At which biaxial strain in the (0001) plane does the maximum atomic spin moment of MnNiP (P-62m) reach 2.257 μB, within 0.005 μB? Calculations with PBE in the unnamed code answer this. No settings other than -1.6, -0.8, 0, +0.8 and +1.6 % are available for runs.

At -0.8 % the result is 2.292 μB. Too high, with no direction known from one run. A second run at -1.6 % yields 2.258 μB. The result is within the tolerance, and the search stops.